**Lattice parameter a among crystals of space group P3m1 that contain arsenic**

The search looked for a lattice parameter a of 4.422 Å, within 0.030 Å, among 13 crystals of space group P3m1 that contain arsenic. Each candidate was calculated in turn in the unnamed plane-wave code at the HSE06 level. Below, the already known mean atomic mass is listed for every candidate.

| candidate | mean atomic mass (u) |
|---|---|
| AlIn3As4 | 83.89 |
| GaIn2SbAs2 | 95.16 |
| Ga6SbAs4P | 72.56 |
| Al2Ga4As3P3 | 54.21 |
| AlIn5Sb3As3 | 99.26 |
| GaB2SbAs2 | 60.49 |
| AlIn3As3N | 76.28 |
| In4AsP3 | 78.39 |
| AlB3As3N | 37.27 |
| Al6SbAs4P | 51.19 |
| AlIn5As3N3 | 72.32 |
| LaZnAuAs2 | 110.22 |
| AlGa3As3N | 59.37 |

The choice of candidates followed earlier results for crystals of space group P3m1 that contain arsenic, in which a higher mean atomic mass mostly came with a larger lattice parameter a.

1. The search began with GaIn2SbAs2, which gave 4.326 Å.
2. Too low. The search moved to a higher mean atomic mass and chose AlIn5Sb3As3, at 99.26 u, which gave 4.426 Å.

The result for AlIn5Sb3As3, 4.426 Å, met the target, so no further candidates were calculated.